Finding a target band gap among crystals of space group I-42m

The question was which of 11 crystals of space group I-42m had a band gap of 0.9 eV, within 0.1 eV. We calculated the band gap one candidate at a time, with PBE in GPAW. The crystal structures had been relaxed with PBEsol before these calculations. The mean atomic mass did not need calculating. It was known for all candidates, as follows.

| candidate | mean atomic mass (u) |
|---|---|
| KLaTi2O6 | 37 |
| LiGa2AgS4 | 48 |
| ScHf2AgO6 | 61 |
| Zr3TiO8 | 37 |
| SrCaRu2O6 | 43 |
| Hf3TiS8 | 70 |
| Cu2HgSnSe4 | 95 |
| TiCu4S4 | 48 |
| Ag2HgSnSe4 | 106 |
| BaSc2ZrO6 | 41 |
| Al4Bi2SbP | 85 |

We relied on a trend seen in crystals of space group I-42m. Where the mean atomic mass was higher, the band gap was mostly smaller. The next candidate was picked on that basis.

We started with KLaTi2O6. It gave 2.0 eV. Too high. The next candidate needed a higher mean atomic mass. Hf3TiS8 had 70 u and gave 0.6 eV. From the last two results, a straight line pointed to a mean atomic mass near 63 u. We took ScHf2AgO6, whose mean atomic mass was 61 u. It gave 2.0 eV. The target window for mean atomic mass was set at 61 u to 70 u. It followed from the earlier results and the rule that guided the search. No candidate left untried had a mean atomic mass inside it. The nearest value was Hf3TiS8's, 0.6 eV. The search ended there.